Among 11 crystals of four elements, one with a band gap of 4.53 eV (tolerance 0.20 eV) is sought. Candidates are calculated one after the other with WC in Quantum ESPRESSO. Previous calculations have established the formation energy of each candidate. These values are collected here.

```json
[
  {"candidate": "LaYAl2O6", "structure": "R32", "formation energy (eV/atom)": -3.3866},
  {"candidate": "Zr2Ta2CN", "structure": "P3m1", "formation energy (eV/atom)": -0.8984},
  {"candidate": "Rb2TaNbO6", "structure": "Fm-3m", "formation energy (eV/atom)": -2.5827},
  {"candidate": "AlCoAgIr", "structure": "F-43m", "formation energy (eV/atom)": 0.0267},
  {"candidate": "Ba2NaReO6", "structure": "Fm-3m", "formation energy (eV/atom)": -2.3714},
  {"candidate": "AlCoCuIr", "structure": "F-43m", "formation energy (eV/atom)": -0.2393},
  {"candidate": "La2ScAlO6", "structure": "R-3", "formation energy (eV/atom)": -3.4916},
  {"candidate": "K2TaNbO6", "structure": "Fm-3m", "formation energy (eV/atom)": -2.6589},
  {"candidate": "CuAgPdSb", "structure": "F-43m", "formation energy (eV/atom)": -0.0431},
  {"candidate": "KNb4O5F", "structure": "P4/mmm", "formation energy (eV/atom)": -2.3997},
  {"candidate": "AlGaAsP", "structure": "Pmm2", "formation energy (eV/atom)": -0.4296}
]
```

Since earlier results for crystals of four elements show that a higher formation energy mostly goes with a smaller band gap, the formation energy serves as a guide in this search. Starting with AlGaAsP, we obtain a band gap of 1.11 eV. This is too low, so a crystal with a lower formation energy is next: La2ScAlO6, whose formation energy is −3.4916 eV/atom. It gives 4.47 eV. It matches the target of 4.53 eV within the tolerance, and the search stops after two runs.